### Crystals that contain lanthanum screened for a target maximum zone-centre phonon frequency without LO shift

We search 13 crystals that contain lanthanum for a maximum zone-centre phonon frequency without LO shift of 179.87 cm⁻¹, within 20.00 cm⁻¹. Each candidate needs its own calculation. These use MACE-MPA-0 in MACE 0.3.16. For each candidate, the bulk modulus is already known from previous calculations. The table collects them.

| candidate | bulk modulus (GPa) |
|---|---|
| LaSc2AlO6 (R3) | 148 |
| La2AlPtSi2 (Imm2) | 81 |
| LaTiSeO2 (P4/mmm) | 136 |
| La2Si3N4O3 (P-42_1m) | 158 |
| LaYRu4Sb4 (C2/m) | 112 |
| La3Al2CoO9 (P4/mmm) | 173 |
| LaYSc2O6 (Fm-3m) | 164 |
| LaTaGe2O6 (C2/m) | 82 |
| La2CoNiSe6 (R-3) | 73 |
| La2MgZrO6 (P2_1/c) | 135 |
| NaLaTi2O6 (Fm-3m) | 190 |
| CaLaBi2O6 (Fm-3m) | 102 |
| KLaRu2S6 (P4/mmm) | 84 |

For crystals that contain lanthanum, earlier results link two properties. A higher bulk modulus mostly comes with a higher maximum zone-centre phonon frequency without LO shift. We pick candidates with this in mind.

The first calculation is for LaSc2AlO6. It gives 653.38 cm⁻¹. The result is above the target. The next candidate should have a lower bulk modulus. We take La2CoNiSe6, whose bulk modulus is 73 GPa. It gives 166.80 cm⁻¹. This crystal meets the tolerance. The search ends after two runs.